Using GFN1-xTB in tblite, we look for the strain along the line at right angles to a shortest lattice vector under uniaxial stress at which NbS2 (single layer) has a mean nearest-neighbour distance of 2.4411 Å, give or take 0.0009 Å. The workflow supports runs at -3, -1.5, 0, +1.5 and +3 % and at no other settings.

The first run, at 0 %, gives 2.4394 Å. The value so far is too low. Since stretching a crystal usually moves its atoms apart, the next setting to try is +1.5 %, which gave 2.4416 Å. That is inside the tolerance for a target of 2.4411 Å, so we stop after two runs. If we interpolate between the runs, the value of exactly 2.4411 Å lies at about +1.16 %.